### Adjustment of number of layers to meet a minimum direct gap specification for Ga2TeSe (R3m)

Question: at which number of layers does the minimum direct gap of Ga2TeSe (R3m) reach 1.079 eV, within 0.050 eV? Calculations with r2SCAN+D3(BJ) in the unnamed code are used to answer it. Only the following settings can be checked: 1, 2, 3 and 4 layers.

First, at 2 layers: 1.415 eV.

Too high. With only one point the direction is unclear, so 3 layers was tried next, giving 1.044 eV.

This lies within tolerance of the target of 1.079 eV, and the search ends after two runs.